This search asks which of 12 crystals that contain boron reaches a band gap of 1.346 eV, within 0.200 eV. The band gap is computed for a single candidate at each step, with LAK in VASP 6.6.1. The geometries used here come from an earlier relaxation with PBEsol. The table below gives the known mean atomic mass of each candidate.

```
candidate  structure  mean atomic mass (u)
InBP2            R3m                  46.9
Al2B2PN3        P3m1                  18.6
InBN2           P3m1                  38.4
BSbN2           P3m1                  40.1
BaGaBO3F2     P6_3/m                  38.0
GaB3As2N2        R3m                  35.0
AlBSbAs         Pmm2                  58.6
Ti2B           Fd-3m                  35.5
ScGaB2N4        Amm2                  24.0
Al7BN8          P3m1                  19.5
BSb3As4         Amm2                  84.5
Al4GaBN6          Cm                  22.7
```

Earlier results for crystals that contain boron show that those with a higher mean atomic mass mostly have a smaller band gap. We use this to guide the choice.

1. First up is BaGaBO3F2. Its band gap is 6.226 eV.
2. That is too high, so the next candidate should have a higher mean atomic mass: BSb3As4, with 84.5 u. It gives 0.000 eV.
3. The value falls short, so we look for a lower mean atomic mass. AlBSbAs has 58.6 u and gives 0.000 eV.
4. Too low. We move to BSbN2, whose mean atomic mass is lower at 40.1 u, and get 0.000 eV.
5. We need to go up, so we try a lower mean atomic mass: InBN2 at 38.4 u, which gives 1.331 eV.

This is close enough, so the search ends with this crystal after five runs.